One of 9 crystals that contain silicon with a volume per atom of 16.4 Å³, within a tolerance of 0.2 Å³, is sought. The candidates are calculated in turn with PBE, using VASP 6.6.1. Values of the mean atomic mass, known beforehand for every candidate, are collected in the following table.

| candidate | mean atomic mass (u) |
|---|---|
| Co2PtIrSi4 (Pm) | 77.2 |
| ZrTi2MoSi4 (C2/m) | 49.4 |
| ZrTaSi2Ge2 (P2) | 78.9 |
| SiGe5N8 (R-3m) | 35.9 |
| Sr2Si (Pnma) | 67.8 |
| V4Ni4Si5B2 (I4/mmm) | 40.0 |
| NdMn2Si3 (I4/mmm) | 56.4 |
| Nb2VSi5Ge (I4mm) | 50.0 |
| Hf3SiO8 (Pmm2) | 57.6 |

In earlier results for crystals that contain silicon, the volume per atom mostly rises with the mean atomic mass, a higher mean atomic mass going with a larger volume per atom. This trend guides the selection. The search begins with Co2PtIrSi4, and its volume per atom is found to be 13.3 Å³. This result is too low, so a crystal with a higher mean atomic mass is taken next: ZrTaSi2Ge2, with a mean atomic mass of 78.9 u. It gives 16.4 Å³. The target of 16.4 Å³ is met within the tolerance, and the search among the crystals ends here.